# Search for a target band gap among films that contain magnesium

This entry documents a search among 12 films that contain magnesium for a band gap of 1.4 eV (tolerance 0.1 eV), evaluating candidates individually with PBE in VASP.

The table below lists, for each candidate, the mean nearest-neighbour distance obtained in earlier calculations.

```
candidate,crystal structure,film,mean nearest-neighbour distance (Å)
MgCd3Te2Se2(11-20),P3m1,9.0 Å,2.672
Li2MgAu2Sn(10-10),–,"8 Å, Mg at the surface",2.791
MgHf2O5(010),Cmcm,10.4 Å,1.985
MgZnO2(101),I4_1/amd,7.7 Å,2.034
MgIn3(111),Cu3Au type,10.7 Å,3.213
MgCu2O3(010),Pmmn,9.5 Å,1.966
MgO(110),rock salt,6.0 Å,2.010
MgC2(001),I4/mmm,5.6 Å,1.576
Mg4CdSe5(11-20),R3m,4.3 Å,2.522
MgTaNbO6(100),P4_2nm,7.2 Å,1.919
MgPbSeS(11-20),R3m,4.0 Å,2.543
MgScGaO4(11-20),R3m,8.3 Å,1.956
```

For films that contain magnesium, earlier results indicate that mean nearest-neighbour distance and band gap mostly move in opposite directions. Candidates with a larger mean nearest-neighbour distance are therefore expected to have a smaller band gap.

Calculated first, MgO(110) has a band gap of 1.9 eV. To bring the result down, a crystal with a larger mean nearest-neighbour distance is chosen, namely MgZnO2(101) at 2.034 Å, and it yields 1.4 eV. With this result the target of 1.4 eV is met within the tolerance, and this crystal is therefore the answer.